Identification of a crystal with a given elastic constant C44 among crystals of space group P3m1

The aim was to identify, among 12 crystals of space group P3m1, a crystal whose elastic constant C44 equals 11.33 GPa to within 2.00 GPa. Calculations at the PBEsol level were run with SIESTA for one candidate at a time. For each candidate, the mean nearest-neighbour distance was determined in earlier calculations. These values are listed in the following table.

```
candidate   mean nearest-neighbour distance (Å)
CdHgS2                                   2.5189
GaInSb2                                  2.7134
MgGeN2                                   1.8922
InCuSeS                                  2.3953
B2PN                                     1.6943
Zn2TeSe                                  2.5131
YGaN2                                    2.0320
MgZn2CdO4                                1.9916
MgMnO2                                   2.0039
Al2PN                                    2.0343
Cd8Te4SeS3                               2.5976
AlInSbN                                  2.1711
```

For crystals of space group P3m1, it was found earlier that the elastic constant C44 is mostly lower where the mean nearest-neighbour distance is larger. This trend is used in selecting candidates.

1. For YGaN2, calculated first, the result was 32.34 GPa.
2. Since the last result was too high, a candidate with a larger mean nearest-neighbour distance was taken. For AlInSbN (2.1711 Å), 20.07 GPa was obtained.
3. The value exceeds the target. Accordingly, InCuSeS, whose mean nearest-neighbour distance is larger at 2.3953 Å, was calculated next and yielded 14.89 GPa.
4. Drawing a straight line through the previous two results pointed to a mean nearest-neighbour distance of about 2.5494 Å. Among those left, CdHgS2 (2.5189 Å) was closest. Its result was 11.86 GPa.

This crystal meets the tolerance and is recorded as the result of the search, which required four runs.